# Finding the share of O replaced by N that gives CuO (P4_2/mmc) the wanted lattice parameter a

The question here is at which share of O replaced by N the lattice parameter a of CuO (P4_2/mmc) reaches 2.921 Å, within 0.001 Å. I answer it with calculations using SevenNet-l3i5 in SevenNet. Runs are possible only at the following settings: 0, 6.25, 12.5 and 25 %.

The run at 0 % comes out at 2.939 Å. The starting point was the extreme setting, and the value it produced was too high. Because no setting lies further out, the remaining candidates are all on one side. Running 6.25 % gives 2.936 Å. Still short of the target in the same direction. The run at 12.5 % gives 2.933 Å. Closer, but not there yet. I continue to 25 % and get 2.921 Å. The target of 2.921 Å is now met within the tolerance, so the search ends after four runs.